Question: which of 14 crystals with the rock-salt structure has a longitudinal speed of sound of 6.22 km/s, within 0.30 km/s? Method: LDA in VASP 6.6.1, one candidate per run. The table lists the volume per atom of each candidate, taken from earlier calculations.

| candidate | volume per atom (Å³) |
|---|---|
| ScS | 16.66 |
| LaSe | 26.75 |
| LiI | 24.54 |
| ZrGe | 19.42 |
| AlN | 8.11 |
| PbTe | 32.70 |
| GeSn | 22.64 |
| SnTe | 30.49 |
| MgS | 16.90 |
| ScSe | 19.14 |
| TiAs | 16.44 |
| ScN | 10.90 |
| InN | 12.27 |
| LiF | 7.47 |

Among crystals with the rock-salt structure, those with a larger volume per atom mostly have a lower longitudinal speed of sound. The search uses this as a guide. First candidate: LiI, with a longitudinal speed of sound of 3.28 km/s. Too low. TiAs is chosen next for its smaller volume per atom of 16.44 Å³. The result is 6.12 km/s. This crystal is the one sought. The search ends.